## Al4Ni3Ag (Cmmm): the biaxial strain in the (001) plane required for a given strain normal to the plane

What biaxial strain in the (001) plane brings the strain normal to the plane of Al4Ni3Ag (Cmmm) to −0.83 %, within 0.20 %? This was settled by calculations with CHGNet 0.3.0, using the chgnet package. Runs can only be carried out at the following settings: -1.5, -0.75, +0.75 and +1.5 %.

At −0.75 %, the first run gave 0.92 %. Because the result so far was too high and a crystal that is stretched in a plane usually gets thinner across it, +0.75 % was chosen next. It gave −0.89 %. With this result the target of −0.83 % is reached within the tolerance, and the search was ended after two runs.